Among 11 crystals that contain oxygen, a crystal with a density within 0.1 g/cm³ of 4.1 g/cm³ is sought. Each candidate is calculated in turn with PET-OMat-S, using UPET. For all candidates, the mean atomic mass is known in advance:

| candidate | mean atomic mass (u) |
|---|---|
| Na2WO4 (Cmcm) | 42.0 |
| Ba2NbAlO6 (P4/mmm) | 49.1 |
| CaNb2PbO6 (P4/mmm) | 52.9 |
| ZrCdSeO2 (P4/mmm) | 62.9 |
| Ca2TaBiO6 (P4/mmm) | 56.6 |
| EuCuO2 (R-3m) | 61.9 |
| IrWO5 (I4mm) | 65.2 |
| MnPbO4 (Cmmm) | 54.4 |
| TiSiO4 (Pmmm) | 23.3 |
| Sc2FeBiO6 (Cm) | 45.1 |
| Ti3NbO8 (P2/m) | 30.4 |

Earlier results for crystals that contain oxygen show that those with a higher mean atomic mass mostly have a higher density. This trend guides the choice of candidates. The first candidate is Na2WO4, with a density of 4.3 g/cm³. This is too high, so a crystal with a lower mean atomic mass is next: Ti3NbO8, with a mean atomic mass of 30.4 u. It gives 4.5 g/cm³. Contrary to the rule of thumb, Ti3NbO8 lies further from the target. The mean atomic mass alone does not decide the result, and the search goes on. Being above the target, this calls for a lower mean atomic mass. TiSiO4, at 23.3 u, gives 4.1 g/cm³. The crystal matches the target value 4.1 g/cm³ within the tolerance, which ends the search.